We want the biaxial strain in the (11-20) plane at which the volume per atom of SnPbCl4 (R-3m) reaches 28.22 Å³, within 0.04 Å³, and we find it with PBE calculations in Quantum ESPRESSO. The runs are limited to -3.6, -2.4, -1.2 and 0 %, and nothing in between.

We start at 0 % and get 28.79 Å³.

Right now we are too high. Here the physics helps: stretching a crystal usually gives it more volume. That points us to -2.4 %, which gives 28.20 Å³.

Close enough: the result sits within the tolerance, so the search ends here.

Interpolating between our runs, exactly 28.22 Å³ lies at about -2.32 %.